At which share of C replaced by N does the volume per atom of ZrC (rock salt) reach 11.95 Å³, within 0.05 Å³? This is answered here by calculations with PBEsol in VASP. Calculations are available only at the following settings: 0, 25, 50, 75 and 100 %.

Run one is made at 0 %. It gives 12.74 Å³. The search began at one boundary of the settings, where the value proved too high. Moving to the only side left, it tries 50 % and finds 12.27 Å³.

A straight line through the last two runs reaches the target at about 84 %. The nearest available setting is 75 %, which gives 12.04 Å³. The direction was right but the step too short. A run further on, at 100 %, gives 11.81 Å³. The search ends without a match. Settings 75 % and 100 % sit next to each other and their results enclose 11.95 Å³, yet both fall outside the tolerance. The best available choice is 75 %, giving 12.04 Å³, and a straight line between the two results would reach the target near 85 %.